Task: find the uniaxial strain along z at which the pressure of Li2S (antifluorite) reaches 0.42 GPa, within 0.08 GPa. Calculations use PBE in the unnamed plane-wave code. The run grid is fixed at -2, -1, -0.5, +0.5, +1, +1.5, +2, +2.5 and +3 %. Points between these settings cannot be run.

The first run is at +1 %. It gives -0.40 GPa. The last result was too low. The next step follows because stretching a crystal lowers the pressure in it. It is -0.5 %, which gives 0.21 GPa. By a straight line through the last two results, the target lies at about -1.02 %. Closest setting: -1 %. It gives 0.42 GPa. The result is close enough to 0.42 GPa. The search ends here, after three runs.

The table gives every run described above, in order of execution.

| strain (%) | pressure (GPa) |
|---|---|
| 1 | -0.40 |
| -0.5 | 0.21 |
| -1 | 0.42 |